For PdPt3Si4 (P-1), the strain along [100] under uniaxial stress is sought that gives a mean nearest-neighbour distance of 2.412 Å, with a tolerance of 0.001 Å. All runs use PBEsol in the unnamed plane-wave code. Calculations can be carried out at the following settings only: -4.5, -3, -1.5 and 0 %.

Run 1, at 0 %, gives 2.423 Å.

At this stage the result is too high, and stretching a crystal usually moves its atoms apart. Setting -1.5 % is therefore run next. It gives 2.418 Å.

A straight line through the last two runs reaches the target at about -3.3 %. The nearest available setting is -3 %, which gives 2.412 Å.

With this result inside the tolerance, the search is concluded.